# Tuning the effective hole mass of ScNbO4 (P-4m2) through the pressure

Using LDA in SIESTA, we determine the pressure at which ScNbO4 (P-4m2) attains an effective hole mass of 1.295 mₑ, to within 0.009 mₑ. Before these calculations, the crystal structures are relaxed with PBE. We compute this quantity only at 0, 2, 4 and 8 GPa.

At 0 GPa, the calculation yields 1.391 mₑ. The search starts at one end of the range, where the value turns out too high. The remaining settings all lie on one side, and the run with 2 GPa returns 1.327 mₑ. This moves toward the target without reaching it. A further step to 8 GPa gives 1.213 mₑ. From a linear estimate, the target lies at about 3.7 GPa. The nearest setting we can use is 4 GPa, and it yields 1.296 mₑ. This result lies within the tolerance, and the search ends.